This workflow looks for the pressure that brings the mean nearest-neighbour distance of Pd (fcc) to 2.719 Å, with a tolerance of 0.002 Å. The calculations use MEAM in LAMMPS 22 Jul 2025. The set of settings for which runs can be carried out is fixed to 0, 2.5, 5 and 7.5 GPa.

The starting point is 2.5 GPa, and the result there is 2.739 Å. A result that is too high can be corrected with a known relation, namely that pressure usually brings the atoms closer together. Following it, the search continues at 7.5 GPa, which gives 2.718 Å. That is close enough to the target of 2.719 Å, and the search stops after two runs.